To find which of 13 crystals that contain arsenic reaches a volume per atom of 12.473 Å³ within 0.600 Å³, the candidates are calculated one by one with PBE in GPAW. Listed below is the mean atomic mass of each candidate, which is already known.

| candidate | structure | mean atomic mass (u) |
|---|---|---|
| Ga5Sb2As3 | C2 | 82 |
| Ga3SbAsP | P3m1 | 73 |
| SrCaAsBr | P4/mmm | 71 |
| GaSbAs2 | P-4m2 | 85 |
| Al3Sb2As | I-4m2 | 67 |
| Nb2AsC | P6_3/mmc | 68 |
| Fe4AsP | P4mm | 55 |
| Ga5In2As7 | Cm | 79 |
| GaAlAs2 | P4/mmm | 62 |
| GaIn2As3 | Imm2 | 87 |
| CsCd4As3 | P4/mmm | 101 |
| Sr4As3 | I-43d | 82 |
| GaCuAsBr | R3m | 72 |

The choice of the next candidate draws on earlier results for crystals that contain arsenic: there, a higher mean atomic mass mostly accompanies a larger volume per atom.

First, Ga5Sb2As3 is calculated, giving a volume per atom of 26.261 Å³. To bring the value down, the next candidate is GaAlAs2, whose mean atomic mass is lower at 62 u. The result is 19.174 Å³. The result is too high, so the next candidate should have a lower mean atomic mass: Fe4AsP, at 55 u, which gives 12.213 Å³. This crystal is therefore the one that was sought.